Among 13 crystals of space group Pmn2_1, the task is to find one with a formation energy of −0.67 eV/atom, within 0.08 eV/atom. The formation energy is calculated with PBEsol in CP2K 2026.2, one candidate at a time.

Previous calculations provide the volume per atom for all candidates, summarised here.

```
candidate   volume per atom (Å³)
TiNiGe2                   14.816
In2SeS                    24.605
PtIrSiGe                  15.274
NiCuAgSn                  15.436
TiCo2MoSi2                12.437
Ba2CdHgS4                 26.935
CoPtSiGe                  14.054
Ru2SiGe                   14.141
TiSiO4                     9.184
TiGeO4                    10.069
NiPtSi2                   13.545
PtIrGe2                   16.006
SiGeO4                     8.818
```

Since earlier results for crystals of space group Pmn2_1 mostly pair a larger volume per atom with a higher formation energy, the volume per atom of each candidate serves as a guide to its formation energy.

1. Starting with PtIrGe2, the calculated formation energy is −0.40 eV/atom.
2. That is too high. A candidate with a smaller volume per atom is needed, so Ru2SiGe (14.141 Å³) comes next and gives −0.37 eV/atom.
3. For Ru2SiGe, the value moved away from the target rather than toward it. The volume per atom is therefore not all that counts, and the search goes on. Since the value is too high, the next choice is TiCo2MoSi2, with a smaller volume per atom of 12.437 Å³. The result is −0.70 eV/atom.

This crystal meets the requirement, and the search ends here.